## Screening of crystals with the half-Heusler structure for a given transverse speed of sound

The search covers 13 crystals with the half-Heusler structure. Transverse speed of sound is calculated successively with PBEsol in VASP until a value within 0.080 km/s of 3.684 km/s is found. Earlier calculations give the following mean nearest-neighbour distance for each candidate.

```
candidate  mean nearest-neighbour distance (Å)
LuPtBi                                    2.84
LiCdAs                                    2.70
LiCdN                                     2.30
LiAgS                                     2.55
LaPtBi                                    2.97
CoSiGe                                    2.36
GdAuSn                                    2.89
LiCdBi                                    2.94
HfPdPb                                    2.75
TiCoAs                                    2.40
CoPtSi                                    2.40
VNiSi                                     2.35
ZrPtSi                                    2.63
```

Among crystals with the half-Heusler structure, a larger mean nearest-neighbour distance has mostly gone with a lower transverse speed of sound in earlier results, and the search uses this.

LiAgS is calculated first. Result: 2.188 km/s.

Below target. A candidate with a smaller mean nearest-neighbour distance is taken: VNiSi, mean nearest-neighbour distance = 2.35 Å, giving 3.728 km/s.

This crystal fits the search, which ends after two runs.